A value of the biaxial strain in the (0001) plane is looked for at which the density of GeSnBi2Te5 (R3m) lies within 0.020 g/cm³ of 6.776 g/cm³. The calculations are done in VASP with rev-vdW-DF2. The choice of settings is limited, since a run can be set up only at -2.4, -1.2, 0, +1.2 and +2.4 %.

To begin with, a calculation is made at 0 %. It gives 6.956 g/cm³.

A value that is too high has been obtained. As stretching a crystal usually lowers its density, the next run is made at +2.4 %. This run yields 6.787 g/cm³. The target is therefore met within the tolerance, and the search ends here after two runs.